# Target maximum zone-centre phonon frequency without LO shift among crystals that contain niobium

Goal: a maximum zone-centre phonon frequency without LO shift of 637.20 cm⁻¹ ± 30.00 cm⁻¹ among 12 crystals that contain niobium. Candidates are calculated one by one (r2SCAN, the unnamed code).

Already available for all candidates is the mean atomic mass:

| candidate | mean atomic mass (u) |
|---|---|
| TaNbP2 (Imm2) | 84.0 |
| Ba3Nb2ZnO9 (P-3m1) | 53.8 |
| Nb4Al2CN (P-3m1) | 56.5 |
| ZrNbC2 (R-3m) | 52.0 |
| TaNbCN (Pmm2) | 75.0 |
| Sc2NbSbO8 (Cm) | 36.0 |
| NbB2 (P6/mmm) | 38.2 |
| NbAl2SbO8 (Cm) | 33.1 |
| NbGaBr6 (R-3) | 80.3 |
| RbNbO3 (P4mm) | 45.3 |
| TaNbRu2 (P4/mmm) | 119.0 |
| TiNbN2 (P-3m1) | 42.2 |

In earlier results for crystals that contain niobium, mean atomic masses and maximum zone-centre phonon frequencies without LO shift mostly move in opposite directions, a higher mean atomic mass going with a lower maximum zone-centre phonon frequency without LO shift. This guides the choice.

1. First: NbGaBr6, giving 210.45 cm⁻¹.
2. Below the target, so a lower mean atomic mass is needed: Sc2NbSbO8, at 36.0 u, gives 868.55 cm⁻¹.
3. By a straight line through the last two results, the target lies at a mean atomic mass of about 51.6 u, so ZrNbC2 (52.0 u) is next: 681.88 cm⁻¹.
4. A straight line through the last two results puts the target at a mean atomic mass of about 55.8 u. Nearest among those left is Nb4Al2CN (56.5 u), which gives 651.52 cm⁻¹.

The result meets 637.20 cm⁻¹ within the tolerance, and this crystal is the one looked for.